## How we set the ionisation energy of Sr2NF (Fd-3m) by changing the thickness of a film with (001) faces

We used SIESTA with PBEsol to work out which thickness of a film with (001) faces gave Sr2NF (Fd-3m) an ionisation energy of 1.657 eV, allowing 0.001 eV either way. All the crystal structures had been relaxed beforehand with HSE06, and those were the structures the calculations used. Only the settings 5.3, 7.9, 10.6 and 13.2 Å are admissible for the calculations.

Our first try was at 10.6 Å, which came out at 1.661 eV.

Since the result was too high and one run said nothing about the direction, the next run went at 13.2 Å. It came out at 1.688 eV.

That step went the wrong way, so we crossed to the other side and ran at 5.3 Å. It gave 1.480 eV.

The target lay between the results at 5.3 Å and 10.6 Å, so the next run was at 7.9 Å, between the two. It gave 1.658 eV.

That fell inside the tolerance, and we were done after four runs.